# The share of Co replaced by Rh at which Co2Ru (CdI2 type) reaches a target mean nearest-neighbour distance

To find the share of Co replaced by Rh for which the mean nearest-neighbour distance of Co2Ru (CdI2 type) is 2.543 Å (within 0.008 Å), I ran a series of PET-OMat-S calculations in UPET 0.3.1. Only 0, 25, 50, 75 and 100 % can be used as settings.

Starting at 0 %, I obtain 2.509 Å.

The value from the first run, taken at an end of the range, was too low. The settings left to try all lie on the same side of it. Of these, 50 % is next, with a result of 2.569 Å.

A straight line through the last two runs reaches the target at about 28 %. The nearest available setting is 25 %, which gives 2.544 Å.

That is close enough to the target of 2.543 Å, and no further runs were needed.